**Uniaxial stress of Be (hcp) as a function of strain along [0001] under uniaxial stress**

At which strain along [0001] under uniaxial stress does the uniaxial stress of Be (hcp) reach 8.3 GPa, within 0.9 GPa? Calculations with PBEsol in VASP answer this. Values are available at -2.4, -1.2, +1.2 and +2.4 %. Other settings have no entries.

The first run, at -2.4 %, gives -9.4 GPa.

The current value is too low. The next setting is -1.2 %, because more stretching needs more tensile stress. The result is -4.7 GPa.

The last two runs give a linear estimate of about +2.1 %. The next run is at +2.4 %, the nearest available setting. It gives 8.8 GPa.

This is close enough to 8.3 GPa. The search is complete.